A Young's modulus of 86.62 GPa, within 10.00 GPa, is the target for a search among 13 crystals of space group P3m1. The calculations use SevenNet-l3i5 in SevenNet, one candidate after another.

The mean nearest-neighbour distance of each candidate is known from earlier calculations and is listed below.

| candidate | mean nearest-neighbour distance (Å) |
|---|---|
| AlCoCuIr | 2.54 |
| Mg3Zn2CdO6 | 2.02 |
| Cd4SeS3 | 2.59 |
| Al3As2P | 2.42 |
| Ta2NbCN2 | 2.24 |
| Al3SbAs2 | 2.53 |
| Zr3WMo2N6 | 2.23 |
| GaIn2Te2Se | 2.99 |
| ScCuTe2 | 2.67 |
| Ta2WCN2 | 2.19 |
| AlGa3In2P6 | 2.41 |
| NbVSi3C5 | 1.93 |
| In3AsP2 | 2.59 |

Earlier results for crystals of space group P3m1 show that those with a larger mean nearest-neighbour distance mostly have a lower Young's modulus. This guides the choice among the candidates.

The calculation for Al3SbAs2 comes first and yields 69.12 GPa. Since the value lies below the target, Al3As2P is chosen next for its smaller mean nearest-neighbour distance of 2.42 Å. It yields 89.02 GPa. This is the crystal that was looked for, and the search stops here.